**Finding a crystal with a given ionisation energy among films that contain sodium**

The task is to find, among 10 films that contain sodium, one with an ionisation energy of 5.462 eV, within 0.090 eV. Candidates are calculated one after another with PBEsol in GPAW. Before these calculations, all structures were relaxed with a different method, r2SCAN.

The table below gives the band gap for each candidate, taken from earlier calculations.

| candidate | crystal structure | film | band gap (eV) |
|---|---|---|---|
| NaMoO3F(010) | P2_1/m | 3.7 Å | 3.6 |
| Na3BiO4(010) | P2/c | 13.4 Å | 1.0 |
| NaInSe2(11-20) | R-3m | 7.9 Å | 1.8 |
| NaNO2(100) | Imm2 | 3.5 Å | 2.9 |
| NaSnP(11-20) | P6_3mc | 9.8 Å | 0.2 |
| NaTaN2(11-20) | R-3m | 7.8 Å | 0.8 |
| Na3Sb(0001) | P6_3/mmc | 4.8 Å | 0.6 |
| Na2Se(110) | antifluorite | 14.5 Å | 2.0 |
| NaYS2(11-20) | R-3m | 3.9 Å | 3.1 |
| NaI(001) | rock salt | 12.8 Å | 3.7 |

Earlier results for films that contain sodium show that those with a larger band gap mostly have a higher ionisation energy, and we use this to guide the choice.

The search begins with Na3BiO4(010), for which the ionisation energy is 4.718 eV. Because the last result is too low, the next choice is NaInSe2(11-20), a crystal with a larger band gap (1.8 eV). It gives 5.434 eV. This matches the target of 5.462 eV within the tolerance, so this crystal is the one we were looking for, found after two runs.